Calculations with PBEsol in VASP 6.6.1 were used to find which of 11 crystals that contain vanadium has a volume per atom of 10.92 Å³, within 0.20 Å³. We calculated one candidate at a time.

Each candidate is listed below with its known mean atomic mass.

| candidate | structure | mean atomic mass (u) |
|---|---|---|
| VBe12 | I4/mmm | 12 |
| VIr2W | Imma | 155 |
| TiV2RuO8 | C222 | 32 |
| La2VCoSe6 | P4/mmm | 86 |
| Pr2V2O7 | Fd-3m | 45 |
| VSnO4 | Cmmm | 39 |
| KVCuN2 | P-4m2 | 36 |
| Ti3VSi8 | Pmm2 | 35 |
| VAuO3 | R-3 | 59 |
| ZrTiVSi3 | Amm2 | 46 |
| VNiSb | half-Heusler | 77 |

Earlier results for crystals that contain vanadium show that those with a higher mean atomic mass mostly have a larger volume per atom. This trend guides the choice of candidates.

1. The first calculation, for VBe12, gave 8.21 Å³.
2. With the result below the target, we turned to VSnO4, whose mean atomic mass of 39 u is higher. It yielded 10.96 Å³.

It is therefore the crystal that was looked for. The search required two runs.